Which of 14 crystals of space group P3m1 has a maximum atomic spin moment of 3.591 μB, within 0.200 μB? To answer this, we calculated the maximum atomic spin moment of the candidates one at a time, with PBE in Quantum ESPRESSO 7.5.

The volume per atom of each candidate is known from earlier calculations and is listed in the table below.

| candidate | volume per atom (Å³) |
|---|---|
| Mn2Hg2Te3Se | 29.042 |
| BaSrMnSnO6 | 15.241 |
| AlCoCu | 12.431 |
| Co2NiRh | 11.934 |
| CoNiSi | 10.798 |
| CaMn2AsP | 19.788 |
| Mn2TeO | 19.363 |
| MnCd4S5 | 25.320 |
| Ti2Mo2CN3 | 10.094 |
| FeCoPt | 13.163 |
| Co2AgRh | 13.576 |
| Mn2Cd2Te3Se | 25.581 |
| ZnCoO2 | 12.072 |
| MnZn4S5 | 20.515 |

The selection was guided by the trend seen earlier for crystals of space group P3m1, in which a larger volume per atom mostly comes with a larger maximum atomic spin moment.

For CoNiSi, the first candidate, the maximum atomic spin moment turned out to be 0.132 μB.

This is too low, so we turned next to a crystal with a larger volume per atom, namely Mn2Cd2Te3Se, whose volume per atom is 25.581 Å³. It gave 4.294 μB.

A linear estimate from the latest two points places the target at a volume per atom of about 23.084 Å³, and MnCd4S5, whose volume per atom of 25.320 Å³ is closest among those left, gave 4.176 μB.

Since the value lay above the target, the next candidate was MnZn4S5, which has a smaller volume per atom of 20.515 Å³, and its calculation returned 4.120 μB.

This is too high, so we turned next to a crystal with a smaller volume per atom, namely Mn2TeO, whose volume per atom is 19.363 Å³. It gave 3.788 μB.

With this result the sought crystal had been found, and no further candidates were examined.